# Finding the share of C replaced by P at which TaSiC2 (P3m1) reaches a wanted lattice parameter a

I search for the share of C replaced by P at which the lattice parameter a of TaSiC2 (P3m1) comes to 3.2630 Å, accepting a deviation of 0.0020 Å. Each run is a PET-OMAD-S calculation in UPET 0.3.1. Only the following settings can be computed: 0, 5.56, 12.5 and 25 %.

My first calculation is at 25 %, and the result is 3.2706 Å. Starting from the extreme setting gave a value that is too high, so I move inward to 5.56 %. The result is 3.2260 Å. With the target between the values at 5.56 % and 25 %, I go to 12.5 % and find 3.2583 Å. The target of 3.2630 Å lies between the results for 12.5 % and 25 %, which are neighbouring settings, but neither result is within the tolerance. The closest is 12.5 %, with 3.2583 Å. A straight line between the two results reaches the target at about 17.3 %.